**Progress report: biaxial strain in the (0001) plane and the minimum direct gap of Si (P6_3/mmc)**

The aim of this search is the biaxial strain in the (0001) plane that brings the minimum direct gap of Si (P6_3/mmc) to 0.579 eV within 0.050 eV. All runs use PBEsol in ABINIT. I can only run calculations at the following settings: 0, +1.5, +3 and +4.5 %.

My first calculation was at 0 %. The result is 0.963 eV. Since the first value, taken at one end of the available settings, was too high, the remaining candidates all lie on a single side. Next comes +3 %, and it gives 0.439 eV. On a linear estimate through the last two runs, the target lies at about +2.2 %. I used +1.5 %, the nearest available, and obtained 0.700 eV. No setting meets the tolerance. The target of 0.579 eV lies between the results for +1.5 % and +3 %, which are neighbours among the available settings, but neither result is close enough. The closer of the two is +1.5 %, at 0.700 eV. A straight line between the two results reaches the target at about +2.2 %.